Which of 13 films with (100) faces that contain silicon has a work function of 4.12 eV, within 0.05 eV? The work function is calculated for one candidate at a time with r2SCAN in the unnamed code. The table lists the mean nearest-neighbour distance of each candidate, taken from earlier calculations.

| candidate | crystal structure | film | mean nearest-neighbour distance (Å) |
|---|---|---|---|
| Nb3Si3GeAs2(100) | – | 10 Å, Ge at the surface | 2.5743 |
| HfNi2Si2(100) | I4/mmm | 5.6 Å | 2.3253 |
| TiTaSi4(100) | Amm2 | 7.1 Å | 2.4591 |
| TiTaSi2(100) | – | 10 Å, Ti at the surface | 2.5710 |
| Ti2Ta3NbSi6(100) | – | 10 Å, Nb at the surface | 2.5717 |
| ThGaSi(100) | I-4m2 | 4.2 Å | 2.6247 |
| Hf2Si(100) | I4/mcm | 6.5 Å | 2.6801 |
| ZrHfTi2Si4(100) | – | 10 Å, Hf at the surface | 2.5511 |
| HfTiSi3Ge(100) | C2 | 8.6 Å | 2.5587 |
| CaCo2Si2(100) | I4/mmm | 5.8 Å | 2.3733 |
| AlIr3Si2(100) | – | 8 Å, Al at the surface | 2.4090 |
| Co2NiSi6(100) | I4/mmm | 5.6 Å | 2.2810 |
| ThOs2Si2(100) | I4/mmm | 8.4 Å | 2.5056 |

Earlier results for films with (100) faces that contain silicon show that those with a larger mean nearest-neighbour distance mostly have a smaller work function. This guides the choice.

The first candidate is Co2NiSi6(100), with a work function of 4.98 eV. The value is too high. Moving to a larger mean nearest-neighbour distance, we take TiTaSi4(100), whose mean nearest-neighbour distance is 2.4591 Å, and obtain 4.75 eV. The result lies above the target. A crystal with a larger mean nearest-neighbour distance comes next, Ti2Ta3NbSi6(100) (2.5717 Å), and gives 4.06 eV. A linear estimate from the last two results places the target near a mean nearest-neighbour distance of 2.5619 Å. The closest candidate left is HfTiSi3Ge(100), at 2.5587 Å, which yields 4.09 eV. With this result, the crystal fits the target of 4.12 eV, and no further candidates are needed. The search took four runs.